The target is a maximum zone-centre phonon frequency without LO shift of 168.75 cm⁻¹, within 30.00 cm⁻¹, and the candidates are 12 crystals of three elements. Calculations with PBEsol in ABINIT 10.8.3 are run for one candidate after another.

The table below lists the bulk modulus of each candidate, taken from earlier calculations.

| candidate | bulk modulus (GPa) |
|---|---|
| Na3AuO (Pm-3m) | 34.45 |
| YGaN2 (P-4m2) | 137.38 |
| NbAlO4 (P2/c) | 210.16 |
| PbTiO3 (cubic perovskite) | 188.84 |
| K3I2Cl (P-3m1) | 13.74 |
| Ga3InSb4 (P-4m2) | 48.64 |
| BaSnO3 (cubic perovskite) | 149.54 |
| PbZrO3 (cubic perovskite) | 169.74 |
| CsCdF3 (cubic perovskite) | 64.48 |
| CsSnF3 (cubic perovskite) | 46.64 |
| TiSiC2 (R3m) | 189.07 |
| BaLiH3 (cubic perovskite) | 41.36 |

Among crystals of three elements, a higher bulk modulus has mostly gone with a higher maximum zone-centre phonon frequency without LO shift in earlier results. This trend guides the choice of candidates.

The first crystal to be calculated is BaSnO3, and the result is 611.46 cm⁻¹. To bring the value down, the next candidate should have a lower bulk modulus. The choice is BaLiH3, at 41.36 GPa, which gives 916.02 cm⁻¹. The calculation for BaLiH3 did not follow the rule of thumb and moved away from the target. This means the bulk modulus does not account for everything, and further candidates are tried. Because the value is too high, the search turns to K3I2Cl, which has a lower bulk modulus (13.74 GPa). The calculation gives 150.28 cm⁻¹. This time the calculation gives 150.28 cm⁻¹ for K3I2Cl, which meets the target, so the search stops here.